Volume per atom of Mg2SiSnN4 (I-4) as a function of share of Mg replaced by Zn

For Mg2SiSnN4 (I-4), the share of Mg replaced by Zn is varied until the volume per atom reaches 11.888 Å³, within 0.020 Å³. Each value comes from PET-MAD-S 1.6 in UPET 0.3.1. Only the settings 0, 25, 50, 75 and 100 % are available for runs.

Starting at 100 %, the result is 11.776 Å³. 50 % is tried next and gives 11.974 Å³. It was the only direction left, because the first run used an extreme setting and its value was too low. A linear estimate from the last two points puts the target near 72 %. We run at 75 %, the closest setting, and get 11.875 Å³. The result lies within the tolerance, and the search ends after three runs.

All runs from this page are collected below in the order they were carried out.

```
share replaced (%)	volume per atom (Å³)
100	11.776
50	11.974
75	11.875
```